Our question is at what biaxial strain in the (0001) plane the mean nearest-neighbour distance of AlIn2Sb2As (P3m1) reaches 2.719 Å, allowing a tolerance of 0.002 Å. To answer it, we run calculations with MACE-MPA-0 in MACE. Only -1.6, -0.8, 0, +0.8 and +1.6 % are available as settings for the runs, and any answer must be chosen from among them.

A first run at 0 % gives us 2.708 Å.

Since the result so far is too low and since stretching a crystal usually moves its atoms apart, the sensible next step is +1.6 %. Running it gives 2.729 Å.

A straight line through the last two runs reaches the target at about +0.84 %. The nearest setting available is +0.8 %, and it gives 2.719 Å.

The result lies within the tolerance, which means the search is finished. Reaching 2.719 Å took three runs.

Before moving on, let us collect the runs we have just described in one table, keeping the order in which they were done.

```
strain (%)  mean nearest-neighbour distance (Å)
0                                         2.708
1.6                                       2.729
0.8                                       2.719
```